### Search for a target mean nearest-neighbour distance in a set of crystals that contain carbon

The aim is to find, among 15 crystals that contain carbon, a crystal whose mean nearest-neighbour distance is 2.224 Å to within 0.020 Å. Candidates are calculated one after another using PBEsol in GPAW.

Known values of mean atomic mass for the candidates are listed in the following table.

| candidate | mean atomic mass (u) |
|---|---|
| NbC (rock salt) | 52.5 |
| Si6GeC5 (R3) | 25.1 |
| ZnCr4SiC2 (P-6m2) | 40.7 |
| TaNbSi3C5 (P3m1) | 41.8 |
| Nb2RuWC4 (Pmm2) | 64.8 |
| LaYB4C4 (P4/m) | 31.9 |
| Y2H2C (P-3m1) | 38.4 |
| Si3GeC2 (P6_3mc) | 30.2 |
| CaCO (I4mm) | 22.7 |
| ZrMoSnC (Pmm2) | 79.5 |
| GePb3C2 (P6_3mc) | 119.7 |
| ZnNi3C (Pm-3m) | 50.7 |
| LiC (Immm) | 9.5 |
| Ge5C7 (Pmm2) | 37.3 |
| Si5Ge2SnC4 (R3) | 37.7 |

In earlier results for crystals that contain carbon, the mean atomic mass and the mean nearest-neighbour distance mostly rise together, so that a higher mean atomic mass tends to accompany a larger mean nearest-neighbour distance. This informs the choice of candidate.

The first result, for Si6GeC5, is 1.941 Å. The value lies below the target. Moving to a higher mean atomic mass, the next choice is Nb2RuWC4 (mean atomic mass: 64.8 u), with the result 2.195 Å. From the last two results, a straight line indicates a mean atomic mass of roughly 69.3 u. ZrMoSnC, whose mean atomic mass of 79.5 u is nearest among those left, gives 2.244 Å. This is the crystal that was sought, and the search ends here.